Which of 13 crystals that contain oxygen has a density of 4.996 g/cm³, within 0.200 g/cm³? Candidates are calculated one by one with PET-OMAD-S in UPET 0.3.1. Mean atomic mass is already known for all candidates:

| candidate | mean atomic mass (u) |
|---|---|
| Al2Ga2GeO8 (C2/m) | 30.3 |
| NbO2 (rutile) | 41.6 |
| Si2P2O (Cmc2_1) | 26.8 |
| Cd2Sb2O7 (Fd-3m) | 52.8 |
| Bi2SO2 (I4/mmm) | 96.4 |
| AlGa3Cu4O8 (P-3m1) | 38.6 |
| CdH2O2 (Cm) | 29.3 |
| W3GeO8 (Immm) | 62.7 |
| MgSnB2O6 (R-3) | 26.1 |
| Mg2TiO4 (spinel) | 22.9 |
| Ta3NbO10 (Pmm2) | 56.8 |
| Sc2AlGaO6 (R3) | 28.3 |
| MoPbO3 (cubic perovskite) | 70.2 |

Among crystals that contain oxygen, earlier results link a higher mean atomic mass to a higher density in most cases. The search uses this to pick the next candidate.

1. Run 1, MoPbO3: 9.268 g/cm³.
2. Result too high. Next candidate CdH2O2, mean atomic mass 29.3 u, lower than before. Result 4.968 g/cm³.

This crystal is the one the search was looking for.